We ask at which pressure the volume per atom of Al2In (I4/mmm) reaches 17.00 Å³, within 0.10 Å³, and answer with LDA calculations in SIESTA. We treat the settings as a discrete list: 0, 4, 8 and 12 GPa. A run at any value outside this list is not possible.

Our first setting is 12 GPa. It gives 16.42 Å³.

The value so far is too low. Since pressure lowers the volume per atom, we move to 8 GPa, which gives 17.03 Å³.

We are now within the tolerance, so no further run is needed. The search takes two runs in total.